My aim is a crystal among 9 crystals of space group C2 with a band gap of 3.67 eV, give or take 0.20 eV. I run PBE calculations in CP2K for one candidate after another. Before choosing, I collected the mean nearest-neighbour distance of each candidate from earlier calculations, as shown in the following table.

```
candidate   mean nearest-neighbour distance (Å)
Ge3SnF8                                   1.970
Ti3Si3S2O2                                2.041
In4SbAsP2                                 2.652
ScGaSi2O7                                 1.714
Lu2Y2SO5                                  2.234
ZrSi5Ge6                                  2.451
Ga2In4As5P                                2.570
Sn2CO6                                    1.660
Si11C                                     2.176
```

Among crystals of space group C2, earlier results show that a larger mean nearest-neighbour distance mostly goes with a smaller band gap. I let this guide which candidate to try. First I calculated ZrSi5Ge6, and the band gap is 0.36 eV. Since the result is too low, I moved to ScGaSi2O7, whose mean nearest-neighbour distance is smaller at 1.714 Å. The result is 3.94 eV. Above target, so the next candidate is Ge3SnF8, with a larger mean nearest-neighbour distance of 1.970 Å. It gives 3.80 eV. This is the crystal I was looking for, so the search ends after three runs.